At what pressure does the lattice thermal conductivity at 300 K of AlBPN (P3m1) come to 212 W/(m K) within 2 W/(m K)? I determined this with PBEsol calculations in Quantum ESPRESSO 7.5. The available runs cover 0, 2, 4 and 8 GPa and nothing in between.

At 0 GPa the result is 193 W/(m K). My first run used a setting at one end of the available range, and the value came out too low. That left only the settings on one side. I ran 2 GPa next, and it gave 204 W/(m K). A straight line through the last two runs reaches the target at about 3.5 GPa. The nearest setting available is 4 GPa, which gives 213 W/(m K). This lies close enough to the target of 212 W/(m K), and I stopped after three runs.